Which of the crystals of space group I-42d meets a formation energy target

Aim: among 14 crystals of space group I-42d, find one with a formation energy of -1.8337 eV/atom, within 0.0800 eV/atom. Candidates are calculated one by one with SevenNet-l3i5 in SevenNet. Known volume per atom per candidate, taken from previous calculations:

<table>
<tr><th>candidate</th><th>volume per atom (Å³)</th></tr>
<tr><td>AlCuO2</td><td>11.4</td></tr>
<tr><td>AlCuS2</td><td>18.7</td></tr>
<tr><td>ZnBeS2</td><td>17.1</td></tr>
<tr><td>CdGeP2</td><td>23.2</td></tr>
<tr><td>Mg2TiO4</td><td>13.0</td></tr>
<tr><td>BaGeH2O4</td><td>13.2</td></tr>
<tr><td>ZnGeAs2</td><td>23.6</td></tr>
<tr><td>MgHfAs2</td><td>28.1</td></tr>
<tr><td>MgCdTe2</td><td>35.4</td></tr>
<tr><td>AlCuTe2</td><td>28.0</td></tr>
<tr><td>GePbH2O4</td><td>12.1</td></tr>
<tr><td>GaAgSe2</td><td>25.9</td></tr>
<tr><td>AlCuSe2</td><td>22.2</td></tr>
<tr><td>ZnBeO2</td><td>9.3</td></tr>
</table>

For crystals of space group I-42d, volume per atom and formation energy have mostly risen together in earlier results: a larger volume per atom, a higher formation energy. Candidates are picked accordingly. Starting with MgHfAs2, the formation energy comes out as -0.5096 eV/atom. A smaller volume per atom should lower the result. Candidate BaGeH2O4 (13.2 Å³) gives -1.8222 eV/atom. This crystal meets the target within tolerance, found after two runs. End of search.